Search over pressure for a target maximum zone-centre phonon frequency without LO shift of MoC (WC type)

Runs with PET-OMAD-S in UPET 0.3.1 were carried out on MoC (WC type) to find the pressure that gives a maximum zone-centre phonon frequency without LO shift of 601.22 cm⁻¹, within 1.00 cm⁻¹. The choice of setting is confined to 0, 2.5, 5 and 10 GPa, as runs cannot be performed anywhere else.

A first run was made at 0 GPa, giving 590.07 cm⁻¹.

As the value from the first run, made at the edge of the available settings, was too low, only settings on one side are left to be considered. The run with 5 GPa gives 604.14 cm⁻¹.

As the target is enclosed by the runs at 0 GPa and 5 GPa, the setting 2.5 GPa between them was chosen. It gave 597.12 cm⁻¹.

The target of 601.22 cm⁻¹ lies between the results for 2.5 GPa and 5 GPa, which are neighbouring settings, but neither result is within the tolerance. The closest result, 604.14 cm⁻¹, is obtained with 5 GPa. A straight line between the two results reaches the target at about 4.0 GPa.

The table below lists every run described above, in chronological order.

```json
[
  {"pressure (GPa)": 0, "max. phonon at Γ, no LO shift (cm⁻¹)": 590.07},
  {"pressure (GPa)": 5, "max. phonon at Γ, no LO shift (cm⁻¹)": 604.14},
  {"pressure (GPa)": 2.5, "max. phonon at Γ, no LO shift (cm⁻¹)": 597.12}
]
```